The aim was to find the uniaxial strain along z at which the pressure of C (diamond) reached 9.7 GPa, within 0.6 GPa. Each run was an r2SCAN calculation in the unnamed code. No runs were possible at settings other than -3, -2.5, -2, -1.5, -1 and −0.5 %.

The first calculation was done at −3 % and gave 14.6 GPa. The value so far was too high. Since stretching a crystal lowers the pressure in it, the next run used −2 %, which gave 9.5 GPa.

The result matched the target of 9.7 GPa within the tolerance, and no further runs were made. Interpolating between the runs put exactly 9.7 GPa at about −2.039 %.